Using MACE-MPA-0 in MACE, we look for a crystal with a Debye temperature of 171.3 K, within 10.0 K, among 14 crystals of space group P4/mmm that contain chlorine. The candidates are calculated one by one. From earlier calculations we already know the volume per atom of every candidate. Here they are:

```
candidate   volume per atom (Å³)
Cs2NaLaCl6                  35.3
YBi2ClO4                    17.4
LuBi2ClO4                   16.9
K2BrCl                      30.4
CsPbBr2Cl                   41.6
Cd2AgCCl                    19.3
CsPbBrCl2                   39.9
Na2ClF                      19.1
Li6BrClO2                   12.4
Cs2BrCl                     39.6
Cs2SnPbCl6                  36.9
Sc2PCl3                     23.3
MgZr2As3Cl                  22.3
MgZr2P3Cl                   20.4
```

Earlier results for crystals of space group P4/mmm that contain chlorine show that those with a larger volume per atom mostly have a lower Debye temperature. We use this to guide the choice.

We start with YBi2ClO4. Its Debye temperature is 248.1 K. The value is too high, so we choose Sc2PCl3, which has a larger volume per atom of 23.3 Å³. The calculation gives 402.5 K. This goes against the rule of thumb: Sc2PCl3 takes us further from the target. Clearly the volume per atom is not the only factor, and the search goes on. We need a lower result, which points to a larger volume per atom. CsPbBr2Cl, with 41.6 Å³, gives 135.6 K. The last two results, joined by a straight line, point to a volume per atom of about 39.2 Å³. Among those left, Cs2BrCl is closest at 39.6 Å³. It gives 122.6 K. With Cs2BrCl, the result moved the wrong way. The rule of thumb does not always hold, so other things besides the volume per atom matter. The search continues. Since we are below the target, we move to a smaller volume per atom and try Cs2NaLaCl6, with a volume per atom of 35.3 Å³. This gives 172.4 K. That meets the target of 171.3 K within the tolerance, so this is the crystal we wanted.